Which strain along [100] under uniaxial stress gives Co2NiPt5Si8 (Cm) a mean nearest-neighbour distance of 2.322 Å, to within 0.001 Å? PBEsol runs in VASP settle this. The accessible settings are limited to -1, 0, +1 and +2 %.

First run: 0 %, giving 2.319 Å.

+1 % is chosen next, because the value is too low and stretching a crystal usually moves its atoms apart. It gives 2.322 Å.

The target 2.322 Å is met within the tolerance, and the search ends.